Matching a desired Debye temperature across crystals that contain antimony

The aim was to identify, among 13 crystals that contain antimony, a crystal whose Debye temperature is 208.59 K to within 8.00 K, with each candidate calculated in turn by PBEsol in GPAW 26.7.0.

The previously known mean atomic masses of the candidates are collected in the following table.

```
candidate              mean atomic mass (u)
GaIn3Sb4 (P-43m)                     112.65
Cs2Mg2SbP (P4mm)                      77.86
AlIn2SbAs2 (Imm2)                     88.04
SiSb (rock salt)                      74.92
AlGaSbAs (I2_12_12_1)                 73.35
Al2InSb3 (Imm2)                       89.01
Ca3SbN (Pm-3m)                        51.20
KNa2Sb (Heusler)                      51.71
In3SbAs2 (I-4m2)                     102.68
RuSbAs (Pmn2_1)                       99.25
KHgSb (P6_3/mmc)                     120.48
Al2In2SbP3 (Amm2)                     62.29
CrPtSb2 (P-3m1)                      122.65
```

Earlier results for crystals that contain antimony show that those with a higher mean atomic mass mostly have a lower Debye temperature. This guides the choice among the candidates. The first candidate is KHgSb, with a calculated Debye temperature of 163.56 K. As the result is too low, In3SbAs2 was taken next because of its lower mean atomic mass, 102.68 u, and it gives 221.13 K. A linear estimate from the last two results places the target near a mean atomic mass of 106.56 u. The closest remaining candidate is GaIn3Sb4, with 112.65 u. It gives 203.02 K. With this result, the search has found the crystal it was looking for, after three runs.